**Finding the biaxial strain in the (100) plane for a target in-plane stress in Si3Sn2 (Imm2)**

The goal is an in-plane stress of 0.572 GPa for Si3Sn2 (Imm2), within 0.100 GPa. The setting varied is the biaxial strain in the (100) plane. Calculations use MACE-MPA-0 in MACE. Runs are possible only at the following settings: -1, -0.5, +0.5 and +1 %.

At -0.5 %, the first run gives -0.560 GPa. The value so far is too low. Since more stretching needs more tensile stress, the next setting is taken from the side this points to. That setting is +0.5 %. It gives 0.544 GPa. The result matches the target of 0.572 GPa within the tolerance. No further runs are needed.